# Determination of the thickness of a film with (11-20) faces that yields a prescribed ionisation energy in BeTe (wurtzite)

Calculations with PBE in Quantum ESPRESSO are used to find the thickness of a film with (11-20) faces for which BeTe (wurtzite) attains an ionisation energy of 5.350 eV, to within 0.030 eV. The settings considered here are restricted to 4, 8, 12 and 16 Å.

The search is begun at 16 Å, where 5.212 eV is found.

The first calculation used the setting at one end of the range and gave a value below the target. The search was accordingly restricted to the remaining side, where 8 Å yielded 5.540 eV.

The results at 8 Å and 16 Å enclose the target. A run at 12 Å, between the two, gives 5.331 eV.

This lies within the tolerance, and the search was concluded after three runs.